Which of these 9 crystals of space group R3m has a minimum direct gap of 5.15 eV, to within 0.04 eV? We find out by calculating candidates one after another with r2SCAN in GPAW.

For reference, the known values of mean atomic mass are:

```
candidate  mean atomic mass (u)
AlBAsN                    31.68
KGeI3                     98.49
ZnBiAsSe                 107.06
CsGeI3                   117.25
Al2O3                     20.39
NaGeI3                    95.26
HfSiC2                    57.65
RbGeI3                   107.76
CaAlSbS                   55.22
```

For crystals of space group R3m, earlier results point to a trend: as the mean atomic mass goes up, the minimum direct gap mostly goes down. So a higher mean atomic mass suggests a smaller minimum direct gap, and we pick accordingly. First up is NaGeI3, with a minimum direct gap of 1.25 eV. Below target, so on to Al2O3, where the mean atomic mass is lower (20.39 u). It gives 5.13 eV. That matches the target of 5.15 eV, and the search ends with this crystal.